Adjustment of biaxial strain in its plane to set the electron affinity of ZrSn2S6 (single layer)

The aim was to find the biaxial strain in its plane at which the electron affinity of ZrSn2S6 (single layer) reached 5.798 eV, within 0.004 eV. This was answered with PBEsol calculations in GPAW. These calculations used structures relaxed previously with PBE. Runs were possible only at the following settings: -1, -0.5, 0, +0.5 and +1 %.

The search began at -1 %, which gave 5.732 eV. With the first run already at the end of the available settings and its result too low, only one side was left to search. The run at -0.5 % followed and gave 5.758 eV.

The last two runs, joined by a straight line, met the target near +0.27 %. The next run used +0.5 %, as near as was available, and gave 5.806 eV. The results at -0.5 % and +0.5 % bracketed the target. A run at 0 %, between them, gave 5.784 eV. Between the neighbouring settings 0 % and +0.5 % the result passed through 5.798 eV, but no available setting came within the tolerance. The closest result, 5.806 eV, came from +0.5 %. A linear estimate put the crossing at about +0.32 %.